### Finding the pressure that gives MgZnSn2O6 (R3) a target lattice parameter a

At which pressure does the lattice parameter a of MgZnSn2O6 (R3) come to 5.2486 Å, within 0.0030 Å? This is determined here with rigid-ion Morse calculations carried out in LAMMPS. For this question, the available settings are 0, 2, 4, 6 and 8 GPa. Runs at any setting in between cannot be made.

The initial run is made at 0 GPa and gives 5.2659 Å. Pressure usually shortens the lattice parameters, as is known from physics. With the current value too high, this fixes the side on which the next setting lies, and 4 GPa was therefore run. Its result was 5.2294 Å. Drawing a straight line through the last two runs places the target near 1.9 GPa. The closest setting that can be used is 2 GPa, and there the result is 5.2469 Å. With this result the target of 5.2486 Å is met within the tolerance, and the search ends.